Which of 12 crystals of two elements has an effective electron mass of 0.074 mₑ, within 0.010 mₑ? To find out, the effective electron mass is calculated with MS2 in GPAW 26.7.0 for one candidate at a time. The following table gives the band gap for each candidate. All values come from earlier calculations.

| candidate | structure | band gap (eV) |
|---|---|---|
| PbTe | rock salt | 0.6 |
| GaN | zinc blende | 1.6 |
| GaAs | zinc blende | 0.9 |
| NaI | rock salt | 4.5 |
| BAs | zinc blende | 1.5 |
| GaSb | zinc blende | 0.4 |
| SnC | zinc blende | 0.8 |
| TlCl | CsCl type | 2.1 |
| GaP | zinc blende | 2.0 |
| ZnTe | zinc blende | 1.6 |
| BSb | zinc blende | 0.8 |
| SiC | zinc blende | 1.7 |

Earlier results for crystals of two elements show that those with a larger band gap mostly have a larger effective electron mass. We use this to guide the choice among the candidates. The first candidate is GaSb. Its effective electron mass is 0.025 mₑ. We are below the target, so a crystal with a larger band gap comes next. For SnC, with 0.8 eV, the value is 0.072 mₑ. Since the result falls within the tolerance, the search ends with this crystal.